Which of 13 crystals of space group Pc that contain oxygen has a lattice parameter a of 5.199 Å, within 0.020 Å? Calculations in VASP 6.6.1 with PBE answer this, one candidate after another.

The table below lists the mean atomic mass of each candidate. These values are already known.

```
candidate  mean atomic mass (u)
HfGeO4                    52.52
ZrTiO4                    33.85
ScNbO4                    33.64
WMoO4                     57.30
TiWO4                     49.28
ZrSnO4                    45.66
Na2ZnSiO4                 25.43
VWO4                      49.80
Ga3InO6                   42.00
WSnO5                     54.65
ReMoN2O2                  57.03
TiVO4                     27.13
Sc3InO6                   34.57
```

Within crystals of space group Pc that contain oxygen, crystals with a higher mean atomic mass mostly show a smaller lattice parameter a. This comes from earlier results. It guides which candidate we try.

The first crystal tried is TiVO4. The result is 5.493 Å. The value is too high. We therefore choose a crystal with a higher mean atomic mass. That crystal is Sc3InO6, with 34.57 u. It gives 5.422 Å. This result is too high. A crystal with a higher mean atomic mass is tried next. That is Ga3InO6, with a mean atomic mass of 42.00 u. It gives 5.198 Å. This value is close enough to 5.199 Å. The search is complete after three runs.